The target is a density of 8.333 g/cm³, with a tolerance of 0.070 g/cm³, and the candidates are 11 crystals that contain lead. Their density is calculated individually with PBEsol in VASP. The following table lists the candidates together with the mean atomic mass of each, already known.

```
candidate	structure	mean atomic mass (u)
SiPb	P3m1	117.64
GePbAs2	I-42d	107.42
La3Pb	Cu3Au type	155.98
La6AlPb	P4/mmm	133.46
Li2PbSb2O7	I4/mmm	48.05
ScPb2PSe6	Fm-3m	96.42
Pb2Se3S	Fmm2	113.90
Pb3Te2Se	Immm	159.30
CdPbTe2	C2/m	143.70
Pb2SbPO6	Pmm2	66.31
SnPb2S3	Immm	104.88
```

In earlier results for crystals that contain lead, the mean atomic mass and the density mostly rise together, a higher mean atomic mass corresponding to a higher density. This trend directs the search. The first candidate is SiPb, whose density comes out as 7.835 g/cm³. Too low a result calls for a higher mean atomic mass. The candidate CdPbTe2, at 143.70 u, gives 7.939 g/cm³. Since the value is too low, the search moves to a higher mean atomic mass and takes Pb3Te2Se (159.30 u), which yields 8.333 g/cm³. Since this crystal matches the target of 8.333 g/cm³, the search concludes with it.